To find the pressure that brings the density of TiTaMo6 (P4/mmm) to 10.54 g/cm³ (within 0.01 g/cm³), a series of PBE calculations was run in VASP 6.6.1. Only the following settings can be checked: 0, 1.5, 3 and 6 GPa.

The first run, at 0 GPa, gives 10.41 g/cm³.

The value so far is too low. Since pressure raises the density, the next run moves to 1.5 GPa, which gives 10.48 g/cm³.

On a linear estimate the target lies at about 2.8 GPa. Running at the nearest available setting, 3 GPa, yields 10.54 g/cm³.

The result meets the target (10.54 g/cm³) within tolerance. Search complete.